Using MACE-MPA-0 in MACE 0.3.16, we look through 9 crystals that contain ruthenium one by one for a density of 16.456 g/cm³, within 0.300 g/cm³. We already have the mean atomic mass for all the candidates. It is given in the table below.

| candidate | structure | mean atomic mass (u) |
|---|---|---|
| Al5Ni3CuRu | P4mm | 47.56 |
| Co3IrRu | I4mm | 94.02 |
| AlAgRhRu | F-43m | 84.71 |
| SrCdRuO4 | I4mm | 52.16 |
| Al2NiRu | P4mm | 53.43 |
| CoIrRuW | Pmmm | 134.02 |
| TiAlIrRu | F-43m | 92.03 |
| PtRu9 | P-6m2 | 110.47 |
| Ba2HfRuO6 | P4/mmm | 65.02 |

Previous results for crystals that contain ruthenium point to a trend: a higher mean atomic mass mostly comes with a higher density. The search follows this trend. The search begins with Al2NiRu, giving 6.889 g/cm³. This is below the target, so we move to a crystal with a higher mean atomic mass, namely CoIrRuW (134.02 u), which gives 16.316 g/cm³. This is the crystal in question, found after two runs.